## Which of the crystals of space group Cmcm has the wanted effective hole mass?

I have 15 crystals of space group Cmcm to choose from and want one with an effective hole mass of 0.869 mₑ, within 0.060 mₑ. The effective hole mass is calculated with PBEsol in VASP, candidate by candidate. For each candidate, the minimum direct gap is known from earlier calculations and is given here.

```
candidate	minimum direct gap (eV)
MgMoO4	3.96
NaCu2Br3	1.36
MgWO4	4.65
CsAuSe	1.86
Na2SO4	5.28
La3NbO7	3.03
CsYHgSe3	1.36
MgSeO4	3.08
Na2Si2Se5	2.49
TlAg2I3	2.02
MgCrO4	2.41
Ag2SiO3	0.98
CsInCl2	1.43
CdAl2O4	2.83
CuAgO	1.00
```

Within crystals of space group Cmcm, the earlier data show that a larger minimum direct gap usually means a larger effective hole mass. This guides which crystal I look at next.

I begin the search with Na2SO4 and obtain an effective hole mass of 3.398 mₑ. Too high, so the next candidate should have a smaller minimum direct gap. I pick CuAgO, with 1.00 eV, which gives 0.893 mₑ. With this crystal I have found the one with 0.869 mₑ, after two runs in all.